### Determination of the share of La replaced by Y that gave LaIO (P4/nmm) the wanted volume per atom

At which share of La replaced by Y does the volume per atom of LaIO (P4/nmm) come to 24.302 Å³, within 0.100 Å³? PBE+D3(BJ) calculations in the unnamed plane-wave code were used to find out. The available runs covered 0, 25, 50, 75 and 100 %, and nothing in between or beyond.

A first calculation at 0 % returned 25.723 Å³. The initial setting was at one end of the range, and the result was too high. All remaining candidates lay on one side of it. The next run used 50 % and gave 24.652 Å³. A straight line through the last two runs reached the target at about 66 %. The nearest available setting was 75 %, which gave 23.971 Å³. The search was closed with no setting inside the tolerance. Results for 50 % and 75 %, which were neighbours in the available set, lay on either side of 24.302 Å³. 75 % gave the closer value, 23.971 Å³. A straight-line fit between them reached the target at approximately 63 %.